# On the biaxial strain in the (0001) plane required for a target band gap in WMoSe4 (P-3m1)

For WMoSe4 (P-3m1), the biaxial strain in the (0001) plane is sought at which the band gap comes to 0.976 eV, with a tolerance of 0.010 eV. Each run uses GFN1-xTB as implemented in tblite. The available runs are restricted to the settings 0, +0.5, +1 and +1.5 %.

At +1 %, the first run yields 0.859 eV. This is below the target, and a single run does not show in which direction to move. A second run is therefore made at +1.5 %. It gives 0.777 eV. The last two results, joined by a straight line, reach the target at roughly +0.29 %. At +0.5 %, the nearest available setting, the result is 0.946 eV. Since the last step did not go far enough, the setting is advanced to 0 %, which yields 0.971 eV. This meets the target within the tolerance, and the search is concluded.